Density across crystals that contain scandium: a search for a target value

The target is a density of 6.44 g/cm³, with a tolerance of 0.08 g/cm³. We compute candidates from 9 crystals that contain scandium one after the other, using r2SCAN in VASP.

The mean atomic mass is already known for every candidate. The table lists it:

```
candidate	structure	mean atomic mass (u)
ScAgTeS	Pmm2	78
ScNbSi	Fmmm	55
LaScAl2O6	P-3m1	33
ScPb2SbO6	Fm-3m	68
YSc2GaN4	P4/mmm	38
ScInPN	P3m1	51
ScAlN2	P3m1	25
ScGaIn2N4	P3m1	50
Sc4InN5	R-3m	36
```

For crystals that contain scandium, earlier results link a higher mean atomic mass with a higher density in most cases. The next choice relies on this.

1. The first candidate is ScAlN2, and its density comes out as 3.35 g/cm³.
2. The result lies below the target. We move to a higher mean atomic mass and choose ScPb2SbO6 (68 u), which yields 8.41 g/cm³.
3. From a linear estimate through the last two points, the target lies at a mean atomic mass of about 51 u. ScInPN, at 51 u, comes closest and returns 4.34 g/cm³.
4. A linear estimate from the last two results places the target near a mean atomic mass of 60 u. We take ScNbSi, the closest remaining candidate at 55 u, and obtain 5.21 g/cm³.

After four runs, we stop the search. Judging from the results and the rule that guides the search, the wanted crystal has a mean atomic mass between 55 u and 68 u. No remaining candidate has a mean atomic mass in this interval. Of the computed crystals, ScNbSi comes closest, with 5.21 g/cm³.